## Share of As replaced by Sb as a control on the density of Ga2In2As3P (C2)

We ask at which share of As replaced by Sb the density of Ga2In2As3P (C2) reaches 5.125 g/cm³, within 0.009 g/cm³, and answer this with PBE calculations in VASP. It should be kept in mind that the calculations were restricted to 0, 33.3, 66.7 and 100 %.

We begin at 0 %, where the calculation yields 5.044 g/cm³.

A value that is too low at the very end of the range leaves only one direction open. The search accordingly moves to 66.7 %, where the result is 5.189 g/cm³.

The last two runs, joined by a straight line, point to roughly 37 %. At 33.3 %, the closest setting available, the value is 5.124 g/cm³.

This meets the target of 5.125 g/cm³ within the tolerance, which concludes the search after three runs.